## Identifying a crystal with a given longitudinal speed of sound among crystals of space group Pm

Using PET-MAD-S 1.6+D3(BJ) in UPET, we calculated the longitudinal speed of sound for one candidate at a time in order to find which of 12 crystals of space group Pm reaches 3.435 km/s within 0.200 km/s.

Earlier calculations provide the mean nearest-neighbour distance of each candidate. These are collected in the following table.

| candidate | mean nearest-neighbour distance (Å) |
|---|---|
| YScAl4N6 | 2.0349 |
| YSc4AlN6 | 2.1698 |
| La2Br5Cl | 3.0490 |
| Al2In2SbAs2P | 2.4909 |
| ZnHg3SeS3 | 2.4527 |
| Y3AlGa3InN8 | 2.0048 |
| Ga2In2SbAsP2 | 2.4512 |
| Al4AsP3 | 2.3715 |
| La2BrCl5 | 2.9497 |
| Mg3CdSe2S2 | 2.4905 |
| BaSr7Zn4S12 | 2.5560 |
| Mg4TeSeS2 | 2.4961 |

For crystals of space group Pm, previous calculations indicate that those with a larger mean nearest-neighbour distance mostly have a lower longitudinal speed of sound, and the next candidate was chosen on this basis.

1. The search started with Y3AlGa3InN8, yielding 6.178 km/s.
2. With the result above the target, the search moved to Mg3CdSe2S2, whose mean nearest-neighbour distance is larger at 2.4905 Å, and obtained 4.773 km/s.
3. A straight line through the last two results places the target at a mean nearest-neighbour distance of about 2.9530 Å. Of the remaining candidates, La2BrCl5 (2.9497 Å) comes closest, and it gave 3.815 km/s.
4. Since the value was too high, La2Br5Cl was calculated next, its mean nearest-neighbour distance of 3.0490 Å being larger. The result was 3.364 km/s.

This crystal thus satisfies the target of 3.435 km/s and concludes the search.